This search looks for the strain along [001] under uniaxial stress that gives Sc6CdB2Sb (P4/mmm) a mean nearest-neighbour distance of 2.5020 Å, within 0.0005 Å. All runs use PBEsol in VASP. The available settings are 0, +1.2, +2.4 and +3.6 %. No others can be run.

Run 1, at 0 %: 2.4912 Å. The value so far is too low. It is known that stretching a crystal usually moves its atoms apart. So the next setting is +1.2 %. It gives 2.4972 Å. Drawing a straight line through the two latest runs points to about +2.2 %. So the next run is at +2.4 %, which gives 2.4996 Å. A straight line through the last two runs reaches the target at about +3.6 %. The nearest available setting is +3.6 %. It gives 2.5021 Å. This is close enough. The search is complete after four runs.